At what strain along [100] under uniaxial stress is the density of IrRu4W (Amm2) equal to 15.367 g/cm³, within 0.010 g/cm³? We settle this with PET-OMat-S calculations in UPET. Only the settings -3.6, -2.4, -1.2 and 0 % can actually be computed here.

The first run, at 0 %, gives 15.152 g/cm³.

The current value is too low. From physics, stretching a crystal usually lowers its density, so the search moves on to -1.2 %. The result is 15.234 g/cm³.

Drawing a straight line through the last two results, we expect the target at about -3.1 %. At -3.6 %, the nearest setting we can use, the result is 15.370 g/cm³.

That meets the target, so we stop after three runs.